Using PET-MAD-S 1.6+D3(BJ) in UPET 0.3.1, I compute the minimum optical phonon frequency of one candidate after another among 12 crystals of three elements until one is at 115 cm⁻¹ to within 7 cm⁻¹.

Earlier calculations give the following volumes per atom for the candidates:

```
candidate	structure	volume per atom (Å³)
Sb2TeSe2	R-3m	28.8
CaPbF4	R-3m	15.3
Mg3Cd5Te8	Pm	33.9
CdHgI4	P-4m2	40.3
W4TeS7	Cm	19.1
Al2CS	P3m1	15.2
GaAlP2	R3m	20.1
Mo2TeSe3	Imm2	21.9
HfNF	half-Heusler	11.2
BiSbI6	P312	41.7
NaScO2	R-3m	11.4
Hf4SeS7	P3m1	22.7
```

For crystals of three elements, earlier results suggest that when the volume per atom is larger, the minimum optical phonon frequency is mostly lower. That guides my next pick.

1. The first candidate is Sb2TeSe2, and its minimum optical phonon frequency comes out as 59 cm⁻¹.
2. That falls short, so I went to a smaller volume per atom with GaAlP2 (20.1 Å³): 93 cm⁻¹.
3. The last two results point, along a straight line, to a volume per atom near 14.5 Å³. I ran Al2CS, whose volume per atom is 15.2 Å³, and got 153 cm⁻¹.
4. The linear estimate from the last two results is a volume per atom of about 18.3 Å³. The closest remaining candidate is W4TeS7, at 19.1 Å³, which gives 118 cm⁻¹.

Close enough to 115 cm⁻¹. This is the one.